Goal: find which of 17 crystals that contain tantalum comes to a formation energy of -0.9605 eV/atom, within 0.1000 eV/atom. I ran PBE in CP2K, one candidate after another.

For each candidate the mean atomic mass is already known and given here.

| candidate | mean atomic mass (u) |
|---|---|
| Ta2VO6 (P4_2/mnm) | 56.5 |
| TaBiO4 (I4_1/a) | 75.7 |
| YTaSiGe (Pc) | 92.6 |
| ZrHf2TaO8 (Pmm2) | 63.1 |
| LuTaS4 (P-4m2) | 80.7 |
| TaV2BiO10 (P4) | 46.6 |
| Ta8C3N5 (Pmm2) | 97.1 |
| TiTaN2 (R-3m) | 64.2 |
| TiTaPb2O6 (Pmm2) | 73.9 |
| TaMo2 (I4/mmm) | 124.3 |
| TaW2Mo (P2/m) | 161.1 |
| TaIrO4 (Cmmm) | 72.9 |
| TaNbAsP (Imm2) | 94.9 |
| ZrTaSiN (R3m) | 78.6 |
| Ta2CoCu (Amm2) | 121.1 |
| TiTaNi2Si4 (P2/m) | 57.3 |
| TaSbS8 (P422) | 55.9 |

For crystals that contain tantalum, earlier results point to a pattern: a higher mean atomic mass usually comes with a higher formation energy. That is what I went by here. The first candidate is TiTaPb2O6, and its formation energy comes out as -2.1985 eV/atom. To bring the value up I chose Ta2CoCu, with a higher mean atomic mass (121.1 u). It gives 0.0365 eV/atom. Linear estimate: mean atomic mass of about 100.0 u. Nearest candidate left: Ta8C3N5 (97.1 u), result -0.9264 eV/atom. That matches the target of -0.9605 eV/atom within the tolerance, so this crystal is the one, found after three runs.